The aim is to find the biaxial strain in the (001) plane at which SiC (zinc blende) has a mean nearest-neighbour distance of 1.8825 Å, to within 0.0006 Å. Calculations use PBEsol in Quantum ESPRESSO. Only the settings -0.5, 0, +0.5 and +1 % can be computed, and the search is restricted to them.

The first run, at 0 %, gives 1.8862 Å.

The current result is too high, and stretching a crystal usually moves its atoms apart. The search accordingly continues with -0.5 % and obtains 1.8822 Å. That meets the target of 1.8825 Å within the tolerance. The search ends after two runs.